I went looking among 12 crystals of space group I-4 that contain oxygen for one with a minimum direct gap of 5.6 eV (tolerance 0.1 eV), running the unnamed code with r2SCAN on one candidate after another.

I already had the mean atomic mass for all of them:

| candidate | mean atomic mass (u) |
|---|---|
| AlAsO4 | 27.7 |
| SiGeO4 | 27.5 |
| NaInRe2O8 | 53.2 |
| AgSiBO4 | 30.1 |
| ScAsO4 | 30.6 |
| ScBiO4 | 53.0 |
| HfGe2SnO8 | 47.5 |
| SrCaTiPbO6 | 47.9 |
| YV2GaO8 | 32.4 |
| LaYV2O8 | 38.1 |
| BPO4 | 17.6 |
| Zr2SiGeO8 | 34.3 |

For crystals of space group I-4 that contain oxygen, previous results suggest that a higher mean atomic mass tends to mean a smaller minimum direct gap, and I picked candidates accordingly.

The first crystal I calculated was HfGe2SnO8, which gave 3.2 eV.

That was too low. I tried YV2GaO8 next, with a mean atomic mass of 32.4 u, which is lower, and found 2.3 eV.

This didn't follow the rule: YV2GaO8 took me further from the target. Evidently mean atomic mass doesn't decide everything, so I continued. As the last result was too low, the search moved to a lower mean atomic mass and took BPO4 (17.6 u), giving 8.5 eV.

The last two points, on a straight line, suggest a mean atomic mass of about 24.5 u. Among those left, SiGeO4 is nearest with 27.5 u. It came out at 5.6 eV.

That makes this the crystal I was after, matching 5.6 eV closely enough.